This entry seeks, among 11 crystals of space group I-4 that contain oxygen, one with a lattice parameter a of 5.4557 Å, within 0.0300 Å. The lattice parameter a is calculated for one candidate at a time with PBEsol in CP2K. Each candidate's mean atomic mass, known beforehand, is given in the following table.

| candidate | mean atomic mass (u) |
|---|---|
| YV2AlO8 | 28.81 |
| NaLaHfSnO6 | 55.51 |
| ZrHfTiSiO8 | 39.47 |
| YV2InO8 | 36.13 |
| BaSrCaWO6 | 54.49 |
| SrCaTiPtO6 | 46.66 |
| YV2GaO8 | 32.38 |
| NaLaZrHfO6 | 52.76 |
| SrCaTiSnO6 | 39.03 |
| Zr2HfGeO8 | 46.80 |
| SrCaTaGaO6 | 47.44 |

For crystals of space group I-4 that contain oxygen, earlier results show that the lattice parameter a is mostly larger where the mean atomic mass is higher. This rule guides which candidate comes next. A first calculation, for NaLaZrHfO6, yields 5.6553 Å. With the result too high, SrCaTaGaO6 is chosen for its lower mean atomic mass of 47.44 u. It returns 5.4889 Å. A straight line through the last two results puts the target at a mean atomic mass of about 46.38 u. Of the remaining candidates, SrCaTiPtO6 comes nearest (46.66 u) and gives 5.4644 Å. This is the crystal the search was looking for, found after three runs.